## The pressure of GaN (wurtzite) as a function of uniaxial strain along z

At what uniaxial strain along z is the pressure of GaN (wurtzite) equal to 2.40 GPa, within 0.20 GPa? We settle this with PBEsol calculations in the unnamed code. In this set of calculations, runs are possible at -3, -2.4, -1.8, -1.2 and -0.6 % and nowhere in between.

Our first calculation is at -2.4 %, and it gives 4.83 GPa. So far the result is too high. We know that stretching a crystal lowers the pressure in it. That points us to -1.8 %, and this run gives 3.57 GPa.

From a linear estimate, the target should lie near -1.24 %. The closest setting available is -1.2 %, giving 2.34 GPa. This lands close enough to 2.40 GPa, and we stop.